Our goal here is a formation energy of -2.9504 eV/atom for MgZnAl4O8 (F-43m), within 0.0100 eV/atom. We vary the share of Al replaced by Sc and calculate each setting with PBEsol in VASP 6.6.1. Here the calculations cover 0, 25, 50, 75 and 100 % and no other settings.

At 75 %, our first calculation gives -3.0866 eV/atom. We're below the target, but with a single run we can't tell which direction helps. So we run at 25 % and get -2.9519 eV/atom. That is within the tolerance, so we stop here after two runs.